For WS2 (single layer) we search for the strain along the line at right angles to a shortest lattice vector under uniaxial stress that gives an electron affinity of 3.391 eV within 0.008 eV. Each run is an HSE06@PBE calculation in GPAW. The atomic positions and cell shapes used here were obtained earlier with PBEsol. Calculations can be done at 0, +0.5, +1 and +2 %, and at no other setting.

Starting point: +2 %, which gives 3.550 eV. With the first run at an end of the range and its value too high, there is just one side left to search. Next in line is +1 %, giving 3.469 eV.

A linear estimate from the last two runs points to about +0.04 %. We run at the closest available setting, 0 %, and get 3.386 eV. That is within the tolerance, so the search ends here.

For reference, here are all the runs from this entry, in the order they were done.

| strain (%) | electron affinity (eV) |
|---|---|
| 2 | 3.550 |
| 1 | 3.469 |
| 0 | 3.386 |